Among 11 crystals that contain molybdenum, one with a formation energy of -0.3980 eV/atom (tolerance 0.0200 eV/atom) is sought. Each candidate is calculated separately, r2SCAN in the unnamed code. Each candidate's volume per atom is already known from earlier calculations, as listed below.

| candidate | structure | volume per atom (Å³) |
|---|---|---|
| Al3Mo4 | P6/mmm | 14.856 |
| ZrMo3CN3 | Amm2 | 10.685 |
| ZrW2MoN2 | Amm2 | 13.197 |
| TaMoC2 | P4/mmm | 10.746 |
| TaW12Mo | P-1 | 16.008 |
| ZrMoSiC | R3m | 14.528 |
| CoNi2Mo2Si4 | P3m1 | 13.845 |
| W2Mo | P-3m1 | 15.822 |
| MoSeO6 | Cmmm | 13.127 |
| W2Mo | I4/mmm | 15.812 |
| WMoSi4 | P4/mmm | 13.385 |

For crystals that contain molybdenum, earlier results link volume per atom and formation energy: where the volume per atom is larger, the formation energy is mostly higher as well. This sets the order of the search.

The search starts at MoSeO6, which gives a formation energy of -1.0507 eV/atom. Below target. Next is TaW12Mo, with a larger volume per atom of 16.008 Å³: -0.0368 eV/atom. A straight line through the last two results puts the target at a volume per atom of about 14.982 Å³. Nearest remaining: Al3Mo4 (14.856 Å³), which gives -0.1587 eV/atom. Drawing a straight line through the last two results gives about 12.595 Å³ for the volume per atom. Of those left, ZrW2MoN2 (13.197 Å³) is nearest: -0.4247 eV/atom. A linear estimate puts the target at a volume per atom of about 13.364 Å³. WMoSi4 comes nearest with 13.385 Å³ and yields -0.3933 eV/atom. This crystal meets the target within the tolerance. The search stops here.